The task: among 12 crystals that contain silicon, find one with a transverse speed of sound of 2.4 km/s, give or take 0.1 km/s. Each candidate is calculated separately with HSE06, using the unnamed code. The table below gives the mean atomic mass of each candidate, which is known beforehand.

```
candidate      structure  mean atomic mass (u)
NbMoSi             P-62m                  72.3
LiCoIrSi           F-43m                  71.5
Cd2Si       antifluorite                  84.3
VMoSi4              C2/m                  43.2
LaZnSi          P6_3/mmc                  77.5
FeSi2             P4/mmm                  37.3
Mg3ZnSi2           Pn-3m                  32.4
Ta2NbSiC4           P3m1                  66.4
NiIrSi2           Pmc2_1                  76.8
AuSi           NiAs type                 112.5
Si3Ge2SnN8            Pm                  32.9
Ba6SiGeO2         P4/mmm                  95.7
```

Among crystals that contain silicon, a higher mean atomic mass has mostly gone with a lower transverse speed of sound in earlier results, which tells us where to look.

Starting with AuSi, we get 1.4 km/s.

Being below the target, the result points to a lower mean atomic mass. For Ba6SiGeO2 (mean atomic mass 95.7 u), the calculation gave 2.4 km/s.

This crystal meets the target, and we have found it after two runs.